The exercise asked at which biaxial strain in the (0001) plane the density of CoTe (NiAs type) reached 9.049 g/cm³, within 0.010 g/cm³. Calculations with r2SCAN+SOC in the unnamed plane-wave code were used to answer it. Runs could be carried out only at -1.5, -0.75, 0, +0.75 and +1.5 %, so the search was restricted to these settings.

We began at 0 % and obtained 8.976 g/cm³.

The result so far was too low. Since stretching a crystal usually lowers its density, the next run used −0.75 %, which gave 9.049 g/cm³.

With the result inside the tolerance around the target of 9.049 g/cm³, the search finished after two runs.